This search looks for the strain along [010] under uniaxial stress that brings the density of states near the Fermi level of Fe2NiPt (P2/m) to 0.922 states/eV per atom, to within 0.005 states/eV per atom, using PBE in the unnamed code. Because runs can only be performed at -1.5, 0, +1.5 and +3 %, the question comes down to choosing among these settings.

The first run, at −1.5 %, gives 0.854 states/eV per atom.

The search began at the edge of the range, where the result turned out too low. That narrowed the options to settings on one side only, and the following run, with +1.5 %, gives 0.920 states/eV per atom. This is within the tolerance of the target value, so no further runs are needed.